The task is to find, among 9 crystals that contain mercury, a crystal whose density lies within 0.100 g/cm³ of 7.728 g/cm³. Candidates are calculated one after the other with r2SCAN in the unnamed code. The following table lists the candidates and their mean atomic masses, which are already known.

```
candidate      structure  mean atomic mass (u)
Hg3TeS2             P3m1                   132
Cu2HgSiSe2S2        Fmm2                    72
Hg2Ge2Sb3P            C2                   118
Na12CuAgHg2O8       Amm2                    41
HgCdSe2              R3m                   118
Hg2TeS            P4/mmm                   140
HgPtTeSe          P4/mmm                   151
Hg2SnPbS4           Cmmm                   107
Mg2ZnHgO4           Amm2                    47
```

Since earlier results for crystals that contain mercury show a higher mean atomic mass mostly going with a higher density, the mean atomic mass is used to guide the choice.

The first result is that of HgPtTeSe: 11.158 g/cm³.

This is above the target, and Hg2SnPbS4 is chosen next for its lower mean atomic mass of 107 u. It yields 7.711 g/cm³.

This matches the target of 7.728 g/cm³, so the search stops with this crystal.